### Finding the biaxial strain in the (100) plane that gives ZrTiO4 (P2_1/m) a chosen minimum direct gap

For ZrTiO4 (P2_1/m), we search for the biaxial strain in the (100) plane that brings the minimum direct gap to 2.78 eV, accepting any result within 0.01 eV. All runs use PBE in VASP. Runs are available at -1.5, -0.75, 0, +0.75 and +1.5 % and at no other settings.

A first calculation at −1.5 % returns 2.86 eV. With the first run at a limit of the range and its value too high, the remaining choices all lie on one side. The run at −0.75 % yields 2.83 eV. At +0.75 %, the available setting closest to the linear estimate of +0.50 % from the last two runs, the result is 2.78 eV. With this result inside the tolerance, we stop after three runs.